The aim is to find the biaxial strain in the (0001) plane at which the volume per atom of ZrHfTeSe3 (P3m1) reaches 26.20 Å³, within 0.03 Å³. Calculations with r2SCAN+D3(BJ) in GPAW 26.7.0 are used. Calculations are available only at -1.5, -1, -0.5 and 0 %.

At 0 %, the first run yields 26.59 Å³. The value so far is too high. Since stretching a crystal usually gives it more volume, the next setting is -1 %, which gives 26.19 Å³. The result meets the target of 26.20 Å³ within tolerance, so the search stops here, after two runs. Exactly 26.20 Å³ corresponds, by interpolation, to about -0.975 %.